# Adjustment of strain along [0001] under uniaxial stress to reach a target volume per atom in Co7W3Mo3 (R3m)

Calculations with PBEsol in VASP 6.6.1 are used to find the strain along [0001] under uniaxial stress at which the volume per atom of Co7W3Mo3 (R3m) comes to 12.471 Å³, to within 0.010 Å³. Calculations are available only at 0, +1, +2 and +3 %.

The search begins at 0 %, where the result is 12.339 Å³. So far the result is too low. It is known that stretching a crystal usually gives it more volume. The search therefore moves to +1 %, and the result there is 12.404 Å³. The last two results, joined by a straight line, point to about +2.0 %. The nearest available setting is used, at +2 %, and gives 12.470 Å³. The value is thus close enough to the target of 12.471 Å³, and the search concludes.